### Searching among films with (001) faces for a crystal with a set net spin moment per atom

Goal: one of 12 films with (001) faces with a net spin moment per atom of 0.7 μB, within 0.1 μB. Candidates are calculated singly with LDA in SIESTA 5.4.2. Before these calculations, I relaxed the crystal structures with PBEsol.

The table gives the density of states near the Fermi level of each candidate, taken from earlier calculations.

| candidate | crystal structure | film | DOS within 0.2 eV of the Fermi level (states/eV per atom) |
|---|---|---|---|
| MnCo2O3(001) | – | 12 Å, Mn at the surface | 1.382 |
| CoPt(001) | – | 9 Å, Pt at the surface | 1.331 |
| Sr2VO4(001) | – | 13 Å, Sr at the surface | 0.357 |
| VO2(001) | rutile | 7.0 Å | 0.550 |
| CoRu(001) | Cmcm | 11.7 Å | 1.528 |
| MnAlGe(001) | P4/nmm | 11.7 Å | 0.715 |
| BaSrVO4(001) | – | 13 Å, Ba at the surface | 0.324 |
| CoRuSi2(001) | P2_1 | 13.7 Å | 0.594 |
| NiCu(001) | C2/m | 7.7 Å | 1.256 |
| CoRh(001) | P2/m | 12.6 Å | 1.661 |
| Co5Ni(001) | P2/m | 18.0 Å | 1.165 |
| CoPtRh2(001) | – | 8 Å, Pt at the surface | 1.438 |

Among films with (001) faces, a higher density of states near the Fermi level has mostly gone with a larger net spin moment per atom in earlier results, and this guides my choice.

First I calculate MnCo2O3(001) and get 1.6 μB. Too high, so I move to a lower density of states near the Fermi level and pick CoRuSi2(001) (0.594 states/eV per atom). The result is 0.0 μB. That is too low, so I take a crystal with a higher density of states near the Fermi level next: Co5Ni(001), whose density of states near the Fermi level is 1.165 states/eV per atom. It gives 1.4 μB. The result is above the target. Next is MnAlGe(001), with a lower density of states near the Fermi level of 0.715 states/eV per atom, which gives 0.7 μB. With this crystal the search is complete after four runs.